**HfTi3O8 (P2): the strain along [001] under uniaxial stress needed for a wanted minimum direct gap**

Using revPBE in SIESTA, I look for the strain along [001] under uniaxial stress at which HfTi3O8 (P2) reaches a minimum direct gap of 2.77 eV, within 0.01 eV. The crystal structures were relaxed beforehand with PBEsol. I can run calculations only at the following settings: -2, -1, 0, +1 and +2 %.

I start at −2 % and obtain 2.87 eV. My first run used the setting at one end of the range, and its result came out too high. That leaves only settings on one side, so I ran 0 % next, which gives 2.77 eV. This result lies within the tolerance of the target, and I stop after two runs.